This section determines the thickness of a film with (110) faces for which HgTe (zinc blende) attains an electron affinity of 4.4 eV, to within 0.1 eV, using PBEsol calculations in GPAW. Runs can be carried out only at 4.6, 6.9, 9.2 and 11.5 Å, so the answer has to be found among these settings.

As a starting point, a run at 4.6 Å yields 3.7 eV. The search began at one of the two extreme settings, and the value obtained there was too low. This leaves only the settings on a single side as options, and 9.2 Å was run next. It gave 4.2 eV. This moved towards the target without reaching it. Continuing in the same direction, a run at 11.5 Å gives 4.4 eV. At 11.5 Å, the value of 4.4 eV satisfies the target, so the search ends here, having required three runs.

The following table gathers the runs described above and gives them in the order in which they were done.

```
thickness (Å)  electron affinity (eV)
4.6                               3.7
9.2                               4.2
11.5                              4.4
```